The question was which biaxial strain in the (0001) plane brings the band gap of Zn2SeS (P3m1) to 1.22 eV, give or take 0.01 eV. I answered it with PBEsol runs in VASP 6.6.1. Keep in mind that the settings are limited to -4.5, -3, -1.5 and 0 %.

The starting point was 0 %, which gave 1.40 eV. My first run was at an end of the range. The value came out too high. That leaves settings on one side only, so I moved to -3 %. It gives 1.33 eV. The value moved the right way but didn't get there. So I pushed on to -4.5 %, which gave 1.22 eV. This lies within the tolerance of the target. The search took three runs.